# Picking one of the crystals of space group Cmmm by its maximum zone-centre phonon frequency without LO shift

We have 13 crystals of space group Cmmm. We want one with a maximum zone-centre phonon frequency without LO shift of 349.5 cm⁻¹, give or take 20.0 cm⁻¹. Each candidate is calculated separately with PBEsol in GPAW.

We start from what earlier calculations give us. That is the volume per atom of every candidate, listed below.

\begin{tabular}{lr}
\hline
candidate & volume per atom (Å³) \\
\hline
GePbO4 & 11.7 \\
Cs3I2Br & 43.5 \\
Al3Cu5 & 12.5 \\
Rb2Ca2BrCl5 & 31.1 \\
TiGeO4 & 10.0 \\
CrPbO4 & 11.7 \\
FeNiF4 & 11.5 \\
TiSnO4 & 11.3 \\
TiSiO4 & 9.2 \\
TiMo & 15.4 \\
LiAg2Br3 & 22.4 \\
Ti2AlGa & 15.5 \\
ScTaO4 & 11.8 \\
\hline
\end{tabular}

Here is a rule of thumb for crystals of space group Cmmm. When the volume per atom is larger, the maximum zone-centre phonon frequency without LO shift is mostly lower. Earlier results support this, and we use it to choose.

Take Rb2Ca2BrCl5 first. It gives 282.7 cm⁻¹. The result is too low, so the next volume per atom should be smaller. LiAg2Br3 has 22.4 Å³. It gives 199.3 cm⁻¹. The rule of thumb fails for LiAg2Br3. Its result is further from the target. The volume per atom is only part of the picture. We fell short. So we pick Ti2AlGa, which has a smaller volume per atom of 15.5 Å³. The result is 346.6 cm⁻¹. This meets 349.5 cm⁻¹ within the tolerance. So the search has found its crystal.